# The volume per atom of PbS (rock salt) as a function of pressure

For PbS (rock salt), the pressure is sought at which the volume per atom equals 22.5 Å³ to within 0.2 Å³. The calculations employ PBEsol and were run in the unnamed plane-wave code. Only the settings -1, 0, 1.5 and 10 GPa are open to calculation in the present work.

The initial run was made at 0 GPa and produced 25.7 Å³. The value obtained so far is too high. Since pressure lowers the volume per atom, the next run was made at 1.5 GPa, which gives 25.1 Å³.

A straight line through the last two runs reaches the target at about 8.0 GPa. The nearest available setting is 10 GPa, which gave 22.6 Å³. This lies within the tolerance of the target, and the search is concluded after three runs.